Tuning the mean nearest-neighbour distance of TiMoN2 (P3m1) through the biaxial strain in the (10-10) plane

The mean nearest-neighbour distance of TiMoN2 (P3m1) should come to 2.1115 Å, within 0.0020 Å. Runs with PET-MAD-S 1.6 in UPET search for the biaxial strain in the (10-10) plane that gives it. We can run at -4.5, -3, -1.5 and 0 % only.

First run at 0 %: 2.1447 Å. The value so far is too high. Since stretching a crystal usually moves its atoms apart, the next run uses -1.5 %, which gives 2.1274 Å. The linear estimate from the last two runs is about -2.9 %, so the next run is at -3 %, the nearest setting: 2.1128 Å. This is within tolerance of the target, so the search ends.